**A wanted Debye temperature among crystals that contain magnesium**

Among 13 crystals that contain magnesium, we seek one whose Debye temperature is 938 K, to within 20 K. Runs in MACE with MACE-MPA-0 give the Debye temperature candidate by candidate.

The mean atomic mass of every candidate is already known:

| candidate | structure | mean atomic mass (u) |
|---|---|---|
| Mg4SiSn3N8 | P3m1 | 37.09 |
| Mg4HfSiO8 | F-43m | 30.84 |
| MgZnCdTeSe2 | Cmc2_1 | 81.27 |
| MgGe2O5 | P-1 | 31.20 |
| MgTi4CoO8 | F-43m | 28.76 |
| MgVO3 | Cmcm | 24.65 |
| Mg4CdO5 | R-3m | 28.96 |
| MgCdGe2O6 | R3 | 37.80 |
| MgSiAsP | I2_12_12_1 | 39.57 |
| La2MgPb | P6_3/mmc | 127.33 |
| Mg2SiSnAs4 | C2 | 61.89 |
| MgBe3O4 | I-42m | 14.42 |
| Ca8MgCdSe10 | P3m1 | 62.35 |

For crystals that contain magnesium, earlier results link a higher mean atomic mass to a lower Debye temperature in most cases. The search uses this to pick candidates. The first calculation treats MgVO3 and yields 472 K. The value is too low. Next comes MgBe3O4, with a lower mean atomic mass of 14.42 u, and it gives 940 K. This is the crystal sought. The search takes two runs in all.